Finding the share of Ga replaced by Al at which Ga2Au (antifluorite) reaches a target bulk modulus

At which share of Ga replaced by Al does the bulk modulus of Ga2Au (antifluorite) reach 102.68 GPa, within 2.00 GPa? Calculations with SevenNet-l3i5 in SevenNet are used to find it. Runs are possible at 0, 25, 62.5, 87.5 and 100 % only.

Run 1, at 87.5 %: 96.13 GPa. Too low. To find the direction, a second run follows at 25 %, giving 75.60 GPa. The result moved further from the target, so the setting is changed the other way, to 100 %. It gives 102.70 GPa. That meets the target of 102.68 GPa. Search complete.